## Target strain normal to the plane of Si2GeO6 (C222) and the corresponding biaxial strain in the (010) plane

The question is at which biaxial strain in the (010) plane the strain normal to the plane of Si2GeO6 (C222) comes to 2.209 %, within 0.200 %. It was answered by calculations with PET-MAD-S 1.6 using UPET. Calculations can be performed only at the following settings: -2, -1, +1 and +2 %.

The calculation at +2 %, the first of the series, gave -2.515 %.

The result up to this point was too low. This, together with the fact that a crystal that is stretched in a plane usually gets thinner across it, led to -1 % being calculated next, and 1.150 % was obtained.

A straight line through the last two runs reaches the target at about -1.9 %. The nearest available setting, -2 %, gave 2.323 %.

The target of 2.209 % was thus met within the tolerance, and no further runs were made.